Setting the minimum direct gap of Cd2SeS (P3m1) through the biaxial strain in the (0001) plane

This workflow searches for the biaxial strain in the (0001) plane that brings the minimum direct gap of Cd2SeS (P3m1) to 0.61 eV (tolerance 0.01 eV). Each run is a PBE calculation in VASP. Runs are possible at -3.6, -2.4, -1.2 and 0 % and at no other setting.

At 0 %, the initial run yields 0.67 eV.

The first run used a setting at the end of the available range, and its result was too high. Only settings on one side therefore remain, and the next to try is −1.2 %, which gives 0.65 eV.

A straight line through the last two runs reaches the target at about −3.6 %. The nearest available setting is −3.6 %, which gives 0.55 eV.

The last two runs, joined by a straight line, point to about −2.2 %. Running at the nearest available setting, −2.4 %, gives 0.61 eV.

The run at −2.4 % gives 0.61 eV, which is close enough to 0.61 eV. In total, four runs were needed.